Selenium-doped crystals screened by substitution energy

The target was a substitution energy of 5.25 eV, within 0.20 eV, among 15 selenium-doped crystals. Each candidate was calculated separately with r2SCAN in VASP 6.6.1. Earlier calculations had already given the change in volume per atom of every candidate. These values were as follows.

\begin{tabular}{lrrr}
\hline
candidate & crystal structure & defect & change in volume (\%) \\
\hline
HfTi2CN2 & I4/mmm & Se-doped, cell of 30 atoms & 5.93 \\
CdS2 & Pa-3 & Se-doped, cell of 24 atoms & 1.04 \\
La2CuO4 & I4/mmm & Se-doped, cell of 35 atoms & 4.12 \\
Sn2TeS & R-3m & Se-doped, cell of 28 atoms & 0.76 \\
Tl5Te3 & I4/mcm & Se-doped, cell of 32 atoms & -1.15 \\
Ca3GeO & Pm-3m & Se-doped, cell of 40 atoms & 5.81 \\
ScAlN2 & P3m1 & Se-doped, cell of 36 atoms & 3.34 \\
KCu4S3 & P4/mmm & Se-doped, cell of 32 atoms & 1.01 \\
CaZn2P2 & P-3m1 & Se-doped, cell of 30 atoms & 1.67 \\
SrSiO3 & P-1 & Se-doped, cell of 30 atoms & 8.56 \\
Na4HgP2 & R-3m & Se-doped, cell of 28 atoms & -0.18 \\
AlGa3P2N2 & P3m1 & Se-doped, cell of 32 atoms & 5.97 \\
CuCSN & P6\_3mc & Se-doped, cell of 32 atoms & 2.13 \\
InCuO2 & R-3m & Se-doped, cell of 28 atoms & 4.87 \\
Si3Bi2O9 & P6\_3/m & Se-doped, cell of 28 atoms & 8.72 \\
\hline
\end{tabular}

Earlier results for selenium-doped crystals had shown that those with a larger change in volume per atom mostly had a higher substitution energy. This guided the choice of candidates. First, Se-doped Sn2TeS was calculated, giving −0.06 eV. Since the value was below the target, the search moved to a larger change in volume per atom with Se-doped SrSiO3, at 8.56 %, which gave 4.81 eV. The result fell short of the target, and Se-doped Si3Bi2O9, whose change in volume per atom was 8.72 %, was chosen for its larger change in volume per atom. It gave 5.07 eV. This crystal met the tolerance, and the search stopped after three runs.